Calculations with r2SCAN+D3(BJ) in the unnamed code are used to find the biaxial strain in the (001) plane at which the effective electron mass of PaYO4 (I4_1/amd) equals 2.43 mₑ within 0.02 mₑ. The available settings are 0, +1.5, +3 and +4.5 %. No other setting can be run.

The search begins at 0 %, with a result of 2.07 mₑ. The search began at the limit of the available settings, and the result there was too low. With only one direction left open, the next run took +3 % and returned 2.31 mₑ.

Drawing a straight line through the last two results puts the target near +4.5 %. The run at +4.5 %, the nearest setting, gives 2.44 mₑ. This is within the tolerance. The search is complete after three runs.